Runs with PET-OMAD-S in UPET are used to find the biaxial strain in the (11-20) plane at which AgInTe2 (R3m) has a volume per atom of 25.97 Å³, to within 0.03 Å³. Calculations are available only at the following settings: -2.4, -1.6, -0.8 and 0 %.

The first setting tried is 0 %, and the value there is 26.58 Å³. The next run uses -0.8 % and gives 26.34 Å³. This choice follows from the value so far being too high, since stretching a crystal usually gives it more volume.

A linear estimate from the last two runs puts the target at about -2.03 %. The closest setting available is -2.4 %, and it gives 25.96 Å³. That is close enough to 25.97 Å³, and no further runs are made. In total three runs were needed.